Which of the crystals of three elements reaches the wanted volume per atom?

Our aim is a crystal with a volume per atom of 13.747 Å³, within 0.400 Å³, among 12 crystals of three elements. We calculate candidates one after the other with rVV10 in the unnamed plane-wave code.

We already know the mean atomic mass of all candidates, as the following table shows.

```
candidate         mean atomic mass (u)
GeSnO2 (P4/nmm)                     56
Ge7SnTe8 (Cm)                      103
SnSO4 (Pnma)                        36
Mn2SeS (P4mm)                       55
H2C3S2 (P2_1/c)                     15
BeHgS2 (P-6m2)                      68
PdGeS3 (C2/m)                       55
WMo3O12 (Pm)                        41
B6AsN5 (R32)                        17
Hf2SeS3 (P3m1)                      89
Al2Ge2S5 (P-3m1)                    40
MoPBr (P-6m2)                       69
```

The search relies on earlier results for crystals of three elements, in which a higher mean atomic mass mostly comes with a larger volume per atom.

The search begins with Ge7SnTe8. Its volume per atom is 29.959 Å³. Too high. We therefore turn to B6AsN5, whose mean atomic mass is lower at 17 u, and obtain 10.879 Å³. The linear estimate through the last two points is a mean atomic mass of 30 u. The nearest candidate still open is SnSO4, with 36 u. The result is 13.849 Å³. With this result the crystal matches 13.747 Å³, and the search stops after three runs.